**Biaxial strain in the (11-20) plane needed for a given volume per atom in Cr3WN4 (P-6m2)**

The question here is at which biaxial strain in the (11-20) plane the volume per atom of Cr3WN4 (P-6m2) reaches 9.009 Å³, within 0.010 Å³. It is answered with SevenNet-0 calculations in SevenNet. Calculations for this entry are available only at -2.4, -1.6, -0.8 and 0 %.

A first calculation at -1.6 % returns 8.873 Å³.

The value so far is too low, and since stretching a crystal usually gives it more volume, the next setting to try is -0.8 %, which gives 8.935 Å³.

A linear estimate from the last two results puts the target near +0.15 %, so the next run is at 0 %, the closest setting available, and gives 9.005 Å³.

This result lies within the tolerance, and the search ends.